The formation energy of crystals of space group R-3m: a search for a target value

Among 10 crystals of space group R-3m, which one has a formation energy of -0.2815 eV/atom, within 0.0700 eV/atom? To answer this, we calculate the formation energy with MACE-MPA-0 in MACE 0.3.16, one candidate after another. Earlier calculations give the mean nearest-neighbour distance for every candidate. The following table lists them.

<table>
<tr><th>candidate</th><th>mean nearest-neighbour distance (Å)</th></tr>
<tr><td>HfTiSe4</td><td>2.6470</td></tr>
<tr><td>Pb5SeS4</td><td>3.0228</td></tr>
<tr><td>Sc6InN7</td><td>2.2588</td></tr>
<tr><td>LaNd</td><td>3.7124</td></tr>
<tr><td>GaBi</td><td>3.2678</td></tr>
<tr><td>CdSnTe2</td><td>3.1113</td></tr>
<tr><td>NaLi3Nb4N8</td><td>2.1791</td></tr>
<tr><td>CrCuS2</td><td>2.2197</td></tr>
<tr><td>Mg4InSb</td><td>2.8903</td></tr>
<tr><td>La4HfTi3O14</td><td>2.0863</td></tr>
</table>

Earlier results for crystals of space group R-3m show a pattern. Those with a larger mean nearest-neighbour distance mostly have a higher formation energy. This guides the choice of candidates. The search starts with GaBi, which gives 0.1313 eV/atom. Too high. We move to a smaller mean nearest-neighbour distance and select Pb5SeS4, with 3.0228 Å. There the value is -0.5482 eV/atom. The last two results define a straight line. It reaches the target at a mean nearest-neighbour distance of about 3.1190 Å. Among those left, CdSnTe2 is closest, at 3.1113 Å, and gives -0.3251 eV/atom. With this result the target is met. The search ends here.